**ZrHfO4 (single layer) and strain along the line at right angles to a shortest lattice vector under uniaxial stress: a step-by-step search for a wanted band gap**

Suppose we want the band gap of ZrHfO4 (single layer) to be 7.655 eV, within 0.009 eV. At which strain along the line at right angles to a shortest lattice vector under uniaxial stress does this happen? We find out through calculations with GLLB-SC, run in GPAW. The structures used here were not relaxed with the same method but had been relaxed beforehand with PBEsol. Only -1, 0, +1 and +2 % are available as settings for the runs, and any answer must be chosen from among them.

We begin with a first run at 0 %, which gives 7.720 eV.
This is too high, but from a single run we cannot yet tell which way to go, so we make a second run at -1 %. It gives 7.766 eV.
A linear estimate from the last two runs points to roughly +1.4 %. The nearest setting we can use is +1 %, which gives 7.660 eV.
This is close enough to 7.655 eV to count as a match, so no further runs are needed. In total we made three runs.